The runs below search 13 oxygen-doped crystals that contain nitrogen for one with a substitution energy of −1.47 eV, within 0.08 eV. Candidates are taken in turn, and each is calculated with PBE in VASP.

The table below shows the distance to the site's neighbours of every candidate, as known from earlier calculations.

| candidate | crystal structure | defect | mean distance to neighbours (Å) |
|---|---|---|---|
| GaN | zinc blende | O-doped, cell of 32 atoms | 2.0583 |
| WMo3N4 | P-3m1 | O-doped, cell of 32 atoms | 2.2402 |
| Sc3GaN4 | Pm | O-doped, cell of 32 atoms | 2.2191 |
| HfMoCN | P3m1 | O-doped, cell of 36 atoms | 2.2880 |
| In2AsN | R3m | O-doped, −2% biaxial strain in the (0001) plane, cell of 28 atoms | 2.3401 |
| Sc4InN5 | C2/m | O-doped, cell of 30 atoms | 2.3275 |
| Al4PN3 | Pm | O-doped, +1.5% biaxial strain in the (001) plane, cell of 32 atoms | 2.0463 |
| Al2Ga2P3N | C2 | O-doped, cell of 32 atoms | 2.1176 |
| Zr6CN3 | R3 | O-doped, cell of 30 atoms | 2.3269 |
| B2PN | Cm | O-doped, cell of 24 atoms | 1.9875 |
| Sc2InN3 | I4/mmm | O-doped, cell of 30 atoms | 2.3545 |
| HfTi4N5 | C2/m | O-doped, cell of 30 atoms | 2.2657 |
| AlGa3AsN3 | P3m1 | O-doped, cell of 32 atoms | 2.0663 |

Since earlier results for oxygen-doped crystals that contain nitrogen show that those with a larger distance to the site's neighbours mostly have a lower substitution energy, the distance to the site's neighbours served as a guide in choosing the next candidate.

Calculating O-doped GaN first yields a substitution energy of −0.97 eV.

The result is too high. A crystal with a larger distance to the site's neighbours is chosen next, namely O-doped AlGa3AsN3, with 2.0663 Å, and the calculation gives −1.24 eV.

Being above the target, this calls for a larger distance to the site's neighbours. The next candidate is therefore O-doped Sc3GaN4, whose distance to the site's neighbours of 2.2191 Å leads to −2.34 eV.

According to a linear estimate based on the last two results, a distance to the site's neighbours of about 2.0982 Å should meet the target. Of the remaining candidates, O-doped Al2Ga2P3N lies closest at 2.1176 Å, and the calculation returns −1.51 eV.

This crystal is the one that was looked for, and the search stopped here.